**Screening films with (11-20) faces for a target ionisation energy**

This search goes through 16 films with (11-20) faces, one at a time, until one shows an ionisation energy of 4.98 eV within 0.10 eV. Method: PBE in CP2K. Band gap of each candidate, from earlier calculations:

| candidate | crystal structure | film | band gap (eV) |
|---|---|---|---|
| InAuTe2(11-20) | R3m | 9.3 Å | 0.8 |
| Si4GeC(11-20) | P3m1 | 3.6 Å | 0.5 |
| KLuF4(11-20) | R-3m | 5.9 Å | 5.8 |
| BN(11-20) | wurtzite | 12.8 Å | 4.1 |
| SiGe2Sn(11-20) | P3m1 | 8.3 Å, H-capped | 1.3 |
| Ge2SnTeSe2(11-20) | P3m1 | 8.3 Å | 0.8 |
| Ag2BrCl(11-20) | R-3m | 4.1 Å | 2.9 |
| Cd2SeS(11-20) | R3m | 8.6 Å | 1.5 |
| Ga2S3(11-20) | R-3c | 6.2 Å | 1.1 |
| In2PN(11-20) | P3m1 | 5.8 Å | 0.5 |
| ScCuS2(11-20) | P3m1 | 7.4 Å | 1.5 |
| BaCd2TeC(11-20) | P3m1 | 6.6 Å | 0.8 |
| Al2AsP(11-20) | R3m | 4.0 Å | 2.1 |
| ScAlN2(11-20) | P3m1 | 8.3 Å | 2.2 |
| BaSb2O6(11-20) | P-31m | 10.8 Å | 2.0 |
| SiGe2Pb(11-20) | R3m | 4.2 Å | 0.4 |

Among films with (11-20) faces, a larger band gap has mostly gone with a higher ionisation energy in earlier results, so that guides which candidate to try.

Starting with Al2AsP(11-20): 5.91 eV. That is too high, so the next candidate should have a smaller band gap: InAuTe2(11-20), with 0.8 eV, which gives 5.00 eV. InAuTe2(11-20) meets the target with 5.00 eV, after two runs.